### Share of Al replaced by In and the effective electron mass of ScAl3O6 (R3)

At which share of Al replaced by In does the effective electron mass of ScAl3O6 (R3) come to 0.326 mₑ, within a tolerance of 0.020 mₑ? This is established through calculations with PBEsol using GPAW 26.7.0. Results can be obtained at 0, 33.3, 66.7 and 100 %, and at no other settings.

At 0 %, the first run produces a value of 2.376 mₑ. Because the initial run employed an extreme setting and its result exceeded the target, the search can continue in one direction only. The setting 33.3 % is taken next and yields 0.410 mₑ. Since the previous change was in the right direction but too small, the setting is advanced to 66.7 %, where the result is 0.323 mₑ. The result is therefore close enough to the target of 0.326 mₑ, and the search ends after three runs. Interpolation between the runs places the exact value of 0.326 mₑ at about 65.5 %.